Question: which of 13 crystals that contain tin has a transverse speed of sound of 3.37 km/s, within 0.20 km/s? The transverse speed of sound is calculated with MACE-MPA-0 in MACE, one candidate at a time.

For all candidates the mean atomic mass is available in advance, as listed below.

| candidate | mean atomic mass (u) |
|---|---|
| MnRu2Sn (Heusler) | 93.95 |
| ZrWSn2S8 (C2/m) | 64.08 |
| GeSnO4 (P2_1/c) | 42.56 |
| BaSnSO6 (F-43m) | 42.68 |
| Si2GeSnO8 (P-1) | 31.29 |
| Ge2Sn2Pb3C3 (P3m1) | 104.03 |
| Hf2GeSnO8 (Immm) | 56.36 |
| SiGe4Sn (P2_1) | 72.89 |
| Hf2SnPbO6 (P4/mmm) | 77.89 |
| InNiAuSn (P3m1) | 122.30 |
| InAgSn2 (P-6m2) | 115.03 |
| Ga4CdSnO8 (F-43m) | 45.57 |
| Si7SnC8 (F-43m) | 25.71 |

Trend for crystals that contain tin from earlier results: higher mean atomic mass, mostly lower transverse speed of sound. The search follows this trend. The first candidate is Si7SnC8. Its transverse speed of sound comes out as 5.99 km/s. Too high. Moving to a higher mean atomic mass, Hf2SnPbO6 (77.89 u) is calculated next and gives 2.92 km/s. The straight line through the two latest results reaches the target near a mean atomic mass of 70.24 u. The nearest candidate left is SiGe4Sn, at 72.89 u, which gives 2.66 km/s. For SiGe4Sn the value departs from the target despite its mean atomic mass. Factors other than mean atomic mass play a role, and the search goes on. Since the result falls short of the target, the search turns to Hf2GeSnO8, whose mean atomic mass is lower, at 56.36 u. Its result is 3.46 km/s. With a deviation from 3.37 km/s inside the tolerance, this crystal is the one sought.